# Finding the pressure that gives ZnPtO3 (Cmcm) the wanted minimum direct gap

For ZnPtO3 (Cmcm) I looked for the pressure that gives a minimum direct gap of 1.445 eV, accepting a deviation of up to 0.004 eV. The calculations were done with PBE in VASP. My runs are limited to 0, 2, 4 and 6 GPa.

My first setting was 0 GPa, which gives 1.383 eV. I began at one end of the available settings. The value was too low, so the only settings left to try were on one side, and I continued with 2 GPa. It gave 1.415 eV. A linear estimate from the last two points puts the target near 3.9 GPa. I ran the closest setting, 4 GPa, and got 1.448 eV. That meets the target within tolerance. I ended the search after three runs.